Which of 12 crystals that contain nickel had a formation energy of -0.6173 eV/atom, within 0.0300 eV/atom? We calculated one candidate after another with PBE in Quantum ESPRESSO 7.5. The mean nearest-neighbour distance of each candidate was known from earlier calculations:

| candidate | structure | mean nearest-neighbour distance (Å) |
|---|---|---|
| MnCo2Ni | P4mm | 2.468 |
| Li2NiAuO4 | I-4m2 | 2.026 |
| NiPtIr2Si4 | Pm | 2.395 |
| NiRh2Sn | Heusler | 2.682 |
| Al6Co3Ni2Ag | P-3m1 | 2.474 |
| NiSi | P2_13 | 2.367 |
| CoNi3Si4 | Pm | 2.279 |
| CoNiPt2Si4 | Pm | 2.335 |
| Fe4Co3Ni | P4/mmm | 2.460 |
| NiO | R-3m | 2.096 |
| Ni3Si | Cu3Au type | 2.478 |
| TiAlNi6 | P4/mmm | 2.524 |

Earlier results for crystals that contain nickel showed that those with a larger mean nearest-neighbour distance mostly had a higher formation energy, and this guided the choice. First, Li2NiAuO4 was calculated and gave -0.9189 eV/atom. The value fell short of the target, so we moved to a larger mean nearest-neighbour distance and took CoNi3Si4 (2.279 Å), which gave -0.5028 eV/atom. The result was above the target, so NiO came next, at a smaller mean nearest-neighbour distance of 2.096 Å. It gave -0.5960 eV/atom. With this result the crystal was identified, and the search was complete.